The goal is a strain normal to the plane of −2.2 %, within 0.4 %, for LaTaPb2O6 (C2/m), and the setting we vary is the biaxial strain in the (001) plane. All runs use MACE-MPA-0 in MACE 0.3.16. Only the settings -3, -1.5, +1.5 and +3 % are available for runs, so the search is limited to these.

At −1.5 %, the first calculation yields 2.1 %. Our current value is too high. Physics points the way here: a crystal that is stretched in a plane usually gets thinner across it. Following that, we moved to +1.5 % and obtained −2.3 %. The result is within the tolerance, which completes the search after two runs. If we interpolate between the runs, the value would be exactly −2.2 % at roughly +1.43 %.